We search 9 crystals of space group Pm that contain selenium for a band gap of 0.88 eV, within 0.03 eV, and calculate the band gap for one candidate at a time with r2SCAN in the unnamed code. Before these calculations, we relax the crystal structures with PBEsol.

For every candidate, the mean atomic mass is already known. The table shows these values.

```
candidate      mean atomic mass (u)
Sc4Te3Se3                        80
Cd3Ni3Se4                        83
Zn2Hg2TeSe3                     112
Ta3NbSe10                       102
Sn2Pb6TeSe5S2                   129
Sn2Pb6Te2Se5S                   135
Bi4Te3Se3                       146
Zn2CdHgTe2Se2                   107
AlAgSe2                          73
```

The choice follows a trend from earlier results. In crystals of space group Pm that contain selenium, the band gap is mostly larger when the mean atomic mass is higher. For the first candidate, Sn2Pb6Te2Se5S, we obtain 0.42 eV. Since the last value is too low, the next candidate is Bi4Te3Se3, with a higher mean atomic mass of 146 u. We obtain 0.89 eV. The search stops here, after two runs, because this crystal meets the target closely enough.